# Target minimum direct gap for InSb (wurtzite): a search over the thickness of a film with (10-10) faces

This section describes how I searched for the thickness of a film with (10-10) faces at which the minimum direct gap of InSb (wurtzite) equals 1.313 eV within 0.050 eV, with calculations at the PBE level in Quantum ESPRESSO. Only 4.1, 8.1, 12.2 and 16.2 Å can be used as settings.

Starting at 16.2 Å, I obtain 0.288 eV. The value from the first run, taken at an end of the range, was too low. The settings left to try all lie on the same side of it. Of these, 12.2 Å is next, with a result of 0.481 eV.

The last step went in the right direction but not far enough, so I continued to 8.1 Å. It gives 0.741 eV. The change was in the right direction but too small. Going further, to 4.1 Å, gives 1.317 eV. This falls within the tolerance, which ends the search after four runs.